Screening of films that contain magnesium for a target surface energy

Which of 15 films that contain magnesium has a surface energy of 1.06 J/m², to within 0.04 J/m², is determined by calculating one candidate after another with PBEsol in VASP.

The following table lists the mean nearest-neighbour distance of the candidates as determined in earlier calculations.

\begin{tabular}{lrrr}
\hline
candidate & crystal structure & film & mean nearest-neighbour distance (Å) \\
\hline
MgHgTeSe(11-20) & P3m1 & 6.7 Å & 2.6102 \\
Mg3Zn2O5(100) & C2/m & 13.0 Å & 2.0157 \\
MgSiAs2(110) & I-42d & 8.4 Å & 2.3870 \\
MgIn2(010) & C2/m & 10.8 Å & 3.1875 \\
MgZn2S3(11-20) & R3m & 5.8 Å & 2.2880 \\
MgCdS2(11-20) & R3m & 6.1 Å & 2.4144 \\
MgZn3O4(010) & Cm & 4.9 Å & 1.8987 \\
LaCeMg2(110) & Heusler & 5.4 Å & 3.1679 \\
MgCu3(11-20) & R-3m & 8.1 Å & 2.4768 \\
MgCdAsCl(11-20) & P3m1 & 4.4 Å & 2.4669 \\
MgS(001) & rock salt & 15.5 Å & 2.5565 \\
MgCdTe2(11-20) & R3m & 11.4 Å & 2.7605 \\
MgSnO2(010) & P2\_1/m & 7.0 Å & 2.0225 \\
MgZnSe2(10-10) & P6\_3mc & 7.1 Å & 2.4117 \\
MgCuO2(100) & Pmn2\_1 & 8.3 Å & 1.8936 \\
\hline
\end{tabular}

Candidates were chosen with reference to earlier results for films that contain magnesium, which show that a larger mean nearest-neighbour distance mostly goes with a lower surface energy.

For MgSiAs2(110), the first candidate, the surface energy is calculated to be 0.71 J/m². As the value falls short of the target, a candidate with a smaller mean nearest-neighbour distance is chosen, namely MgSnO2(010) (2.0225 Å), which yields 0.79 J/m². A crystal with a smaller mean nearest-neighbour distance is required because the result lies below the target. MgCuO2(100), with a mean nearest-neighbour distance of 1.8936 Å, is calculated next and gives 1.07 J/m². As this value lies within the tolerance of the target, the search among the crystals was concluded with this candidate.